This search runs through 13 crystals that contain strontium one by one. It stops at a Young's modulus of 72.02 GPa, within 7.00 GPa. All calculations use SevenNet-l3i5+D3(BJ) in SevenNet.

Earlier calculations give the formation energy of each candidate:

| candidate | structure | formation energy (eV/atom) |
|---|---|---|
| BaSr3Sn4O8 | P1 | -2.11 |
| Sr3TaGa3Si2O14 | P321 | -2.74 |
| Sr2ScTaO6 | P4/mmm | -3.23 |
| Sr2HfTiO6 | P4mm | -3.34 |
| Ba2SrZr3O9 | P4/mmm | -3.30 |
| Sr2ScBiO6 | P4/mmm | -2.44 |
| Ba3SrSn4O8 | P1 | -2.10 |
| BaSrTe2O6 | Pm | -2.02 |
| SrS | rock salt | -2.31 |
| Na2Sr2CS | P-6 | -0.39 |
| Sr2I3Br | P3m1 | -2.09 |
| BaSrCl2F2 | Imma | -3.42 |
| Sr4Sb2O | I4/mmm | -1.64 |

Earlier results for crystals that contain strontium show a trend. Those with a higher formation energy mostly have a lower Young's modulus. This guides the choice.

Candidate one is Sr2ScBiO6. Result: 171.92 GPa. The result exceeds the target. So the search moves to a higher formation energy, picking Sr4Sb2O (-1.64 eV/atom). The result is 51.93 GPa. Fitting a straight line to the last two points gives a formation energy of about -1.77 eV/atom. BaSrTe2O6, at -2.02 eV/atom, is the nearest match left. It yields 56.49 GPa. That is too low. The next candidate has a lower formation energy: BaSr3Sn4O8, at -2.11 eV/atom. It gives 61.05 GPa. Too low. SrS, with a lower formation energy of -2.31 eV/atom, comes next. It yields 72.32 GPa. The result matches 72.02 GPa. This crystal is the answer.